Question: at which biaxial strain in the (100) plane does the mean nearest-neighbour distance of FeNiPdPt (Pmmm) reach 2.6110 Å, within 0.0020 Å? Calculations with EAM in LAMMPS answer it. Runs are possible only at the following settings: -2.4, -1.2, 0, +1.2 and +2.4 %.

The search starts at 0 %, which gives 2.6026 Å. Too low. With one run the direction is unknown, so a second run is made at +1.2 %. It gives 2.5920 Å. A linear estimate from the last two runs gives about −1.0 %. The next run uses the nearest setting, −1.2 %, and gives 2.6118 Å. The result is close enough to 2.6110 Å, and the search is complete after three runs.